### Finding the share of Si replaced by Sn that gives Si5GeN8 (Pm) a chosen band gap

For Si5GeN8 (Pm), the task is to find the share of Si replaced by Sn at which the band gap equals 0.926 eV to within 0.200 eV. The runs below are PBEsol calculations done in the unnamed plane-wave code. The runs can only be made at the following settings: 0, 40, 60, 80 and 100 %.

The first run, at 0 %, gives 3.987 eV. The first run was made at an extreme setting, and the result was above the target. This leaves settings on one side only. We therefore try 40 % next and obtain 1.974 eV. Following a straight line through the last two points, the target should lie near 61 %. So the next run is at 60 %, the closest setting, and gives 1.314 eV. A straight line through the last two runs reaches the target at about 72 %. The nearest available setting is 80 %, which gives 0.824 eV. With this result close enough to 0.926 eV, the search ends after four runs.